## Matching a required Young's modulus among crystals that contain barium

Here the task is to find, among 9 crystals that contain barium, a crystal with a Young's modulus of 257.7 GPa, within 8.0 GPa. The Young's modulus is calculated in SIESTA with AM05, candidate by candidate. From earlier calculations, the formation energies of the candidates are as follows.

```json
[
  {"candidate": "Ba2ZrHfO6", "structure": "P4/mmm", "formation energy (eV/atom)": -3.465},
  {"candidate": "BaYO3", "structure": "Imma", "formation energy (eV/atom)": -2.836},
  {"candidate": "Ba2NbAlO6", "structure": "Fm-3m", "formation energy (eV/atom)": -3.153},
  {"candidate": "BaNbO3", "structure": "cubic perovskite", "formation energy (eV/atom)": -2.969},
  {"candidate": "Ba6GeSnO2", "structure": "Fm-3m", "formation energy (eV/atom)": -1.493},
  {"candidate": "BaCu2S2", "structure": "I4/mmm", "formation energy (eV/atom)": -0.998},
  {"candidate": "KBaI2Br", "structure": "P4/mmm", "formation energy (eV/atom)": -1.878},
  {"candidate": "BaTiO3", "structure": "R3m", "formation energy (eV/atom)": -3.264},
  {"candidate": "BaO", "structure": "rock salt", "formation energy (eV/atom)": -2.649}
]
```

For crystals that contain barium, previous results indicate that the Young's modulus is mostly lower where the formation energy is higher. The search uses this to select candidates.

First, Ba2NbAlO6 is calculated. Its Young's modulus comes out as 277.2 GPa. The result is too high. The next candidate therefore has a higher formation energy: BaNbO3, at −2.969 eV/atom, which gives 257.5 GPa. The result agrees with 257.7 GPa within the tolerance, which identifies this crystal as the one sought.